# Biaxial strain in the (0001) plane needed to reach a target volume per atom in MoN (NiAs type)

For MoN (NiAs type), the question is which biaxial strain in the (0001) plane gives a volume per atom of 10.11 Å³, within 0.01 Å³. Calculations with PET-OMat-S, run in UPET, are used to answer it. The runs were limited to 0, +0.5, +1 and +1.5 %, and any answer has to be chosen from among these settings.

Run one is made at 0 %. It gives 10.04 Å³. The value so far is too low. Since stretching a crystal usually gives it more volume, the next setting to try is +1 %, which gives 10.19 Å³. A linear estimate from the last two results puts the target near +0.47 %. We run the closest available setting, +0.5 %, and obtain 10.11 Å³. That result is close enough to the target of 10.11 Å³, and no further runs are needed.